# The ionisation energy of films with (10-10) faces: a screening study

Here the question is which of 10 films with (10-10) faces reaches an ionisation energy of 6.55 eV, give or take 0.07 eV. The ionisation energy is computed for one candidate at a time, with HSE06@PBE in GPAW 26.7.0. Before these calculations, all structures were relaxed with a different method, PBEsol. Earlier calculations provide the band gap of all candidates, listed here.

| candidate | crystal structure | film | band gap (eV) |
|---|---|---|---|
| AlN(10-10) | wurtzite | 13.5 Å | 3.97 |
| Al6SbAs5(10-10) | P31m | 6.1 Å | 1.38 |
| GaN(10-10) | wurtzite | 11.0 Å | 2.83 |
| KTlCl2(10-10) | P-3m1 | 3.7 Å | 4.26 |
| Ga5InAs6(10-10) | P31m | 6.1 Å | 1.51 |
| AlP(10-10) | wurtzite | 16.7 Å | 2.57 |
| Si5S2O8(10-10) | – | 7 Å, S at the surface | 2.63 |
| Zn2CdSe3(10-10) | P6_3mc | 10.6 Å | 2.25 |
| LuF3(10-10) | P-3m1 | 9.9 Å | 9.52 |
| Zn4Se3S(10-10) | – | 14 Å, S at the surface | 2.77 |

For films with (10-10) faces, earlier results suggest that the ionisation energy is mostly higher where the band gap is larger. We use this as a guide.

We start with AlP(10-10), which gives 6.16 eV. The result lies below the target, so we pick GaN(10-10), whose band gap of 2.83 eV is larger. Its result is 6.54 eV. The result is within the tolerance, so this is the crystal we were looking for.